### Search for a target band gap among crystals that contain selenium

Among 12 crystals that contain selenium, the one with a band gap of 1.67 eV, within 0.10 eV, is sought. Candidates are calculated one after another with PBE, using ABINIT. The candidates and their formation energies, taken from earlier calculations, are as follows.

```
candidate           formation energy (eV/atom)
Hg2SeS (P3m1)                            −0.17
ZnCdHgSe3 (P3m1)                         −0.49
ZnBeSe2 (I-42d)                          −0.75
Li6Se2ICl (P4/mmm)                       −1.24
Na2Se (P6_3/mmc)                         −0.98
RbKSeBr6 (P4/nmm)                        −1.01
Cd2SeS (Cm)                              −0.64
LiPSe2 (Cc)                              −0.52
ZnIn2Se4 (spinel)                        −0.54
ZnHgSe2 (P3m1)                           −0.42
TaNbSe8 (P422)                           −0.52
ScInCdSe4 (P222)                         −0.87
```

The choice was guided by a trend found in earlier results for crystals that contain selenium: where the formation energy is higher, the band gap is mostly smaller. The first calculation, for Cd2SeS, yields a band gap of 0.70 eV. The result lies below the target, so ScInCdSe4, whose formation energy is lower at −0.87 eV/atom, is calculated next. It yields 1.05 eV. This result is too low, so a crystal with a lower formation energy is taken next: RbKSeBr6, with −1.01 eV/atom. It gives 1.70 eV. As the result lies within the tolerance, the search ended with this crystal.